At which biaxial strain in the (110) plane does the strain normal to the plane of Zn2SeS (P-4m2) reach -0.754 %, within 0.200 %? This is answered here by calculations with PBE in VASP 6.6.1. Calculations are available only at the following settings: -1.5, -0.75, +0.75 and +1.5 %.

Run one is made at -0.75 %. It gives 0.856 %. Because a crystal that is stretched in a plane usually gets thinner across it, a result that is too high tells us which side to search on. The next run uses +0.75 % and gives -0.861 %. This is close enough to -0.754 % to stop, after two runs in total. An interpolation between the runs puts the exact value of -0.754 % at about +0.657 %.